**Finding the strain along the line at right angles to a shortest lattice vector under uniaxial stress at which InS (single layer) reaches a given band gap**

At what strain along the line at right angles to a shortest lattice vector under uniaxial stress does the band gap of InS (single layer) reach 2.028 eV, to within 0.010 eV? We answer this with calculations using PBE+SOC in SIESTA 5.4.2. We start from structures that had already been relaxed with PBEsol. The setting cannot be varied freely here, because results can be obtained at -1.5, -0.75, 0, +0.75 and +1.5 % and at no other values.

Starting at -1.5 %, we find 2.229 eV.

With the first setting taken from one end of the range, the value it gives is too high, and so the search can only continue in one direction. Moving on to -0.75 %, we obtain 2.188 eV.

A straight line through the last two runs reaches the target at about +2.18 %. The nearest available setting is +1.5 %, and it gives 2.027 eV.

Since this is close enough to the target of 2.028 eV, no further runs are needed.

The following table brings the runs together in the order in which they were made, so the steps of the exercise can be followed at a glance.

\begin{tabular}{lr}
\hline
strain (\%) & band gap (eV) \\
\hline
-1.5 & 2.229 \\
-0.75 & 2.188 \\
1.5 & 2.027 \\
\hline
\end{tabular}